This brief searches 13 crystals that contain indium for one whose band gap is 2.6 eV, to within 0.2 eV. Each candidate is calculated in turn with TASK, using VASP. The crystal structures had been relaxed with r2SCAN before these calculations. Each candidate is listed here with its mean atomic mass, which needs no new calculation.

```
candidate            mean atomic mass (u)
In6AsN5 (P31m)                      69.49
Ga2InBi2P (P3m1)                   117.20
In2BP3 (I-4m2)                      55.56
AlGa2In2Sb5 (I-4m2)                100.49
GaIn3S6 (P1)                        60.65
MgGaInO4 (Imma)                     38.98
AlInBi2 (R3m)                      139.94
Al2InSbP2 (Cm)                      58.75
AlGa4In3As8 (Pm)                    78.11
ScInW2O8 (P-3m1)                    54.62
GaInBiAs (P-4m2)                   117.11
ScInN2 (Pmmn)                       46.95
Sc2Ga2InN5 (C2/m)                   41.42
```

Earlier results indicate that, for crystals that contain indium, the band gap is mostly smaller where the mean atomic mass is higher. The choice of candidates follows this pattern.

The search begins with In2BP3. Its band gap is 0.8 eV.

This is too low, so a crystal with a lower mean atomic mass is tried next: MgGaInO4, whose mean atomic mass is 38.98 u. It gives 4.2 eV.

A linear estimate from the last two results places the target near a mean atomic mass of 46.78 u. The closest remaining candidate is ScInN2 (46.95 u), which yields 2.6 eV.

That matches the target of 2.6 eV, so this is the crystal that was sought.